### Which of the crystals that contain oxygen has the wanted effective electron mass

The question is which of 8 crystals that contain oxygen has an effective electron mass of 0.374 mₑ, within 0.007 mₑ. We calculate the effective electron mass with PBE in FLEUR, one candidate at a time. Just so it's clear, the relaxation of the structures was done earlier, with rev-vdW-DF2. Earlier calculations give us the minimum direct gap for each candidate. They are collected here:

| candidate | structure | minimum direct gap (eV) |
|---|---|---|
| CdSn3O4 | C2/m | 1.104 |
| SrSnO2 | P4mm | 1.306 |
| MgGeO2 | P4/nmm | 1.008 |
| GePbO2 | P4mm | 1.894 |
| BaSnO2 | P4mm | 1.271 |
| GeSnO2 | P4mm | 1.922 |
| SnPbO2 | P4mm | 1.860 |
| GePbO2 | P4/nmm | 1.667 |

The choice is guided by earlier results for crystals that contain oxygen, in which a larger minimum direct gap mostly came with a smaller effective electron mass.

Let's begin with MgGeO2. Its effective electron mass is 0.446 mₑ. Since that's too high, we look for a larger minimum direct gap. For BaSnO2 the minimum direct gap is 1.271 eV, and the result is 0.450 mₑ. The rule of thumb doesn't hold for BaSnO2: the result got further from the target, so other things matter besides the minimum direct gap. Since that's too high, we look for a larger minimum direct gap. For SnPbO2 the minimum direct gap is 1.860 eV, and the result is 0.282 mₑ. The value is below the target, so we move to SrSnO2, with its smaller minimum direct gap of 1.306 eV. It gives 0.372 mₑ. Since the result is within the tolerance of the target value, this is the crystal we wanted.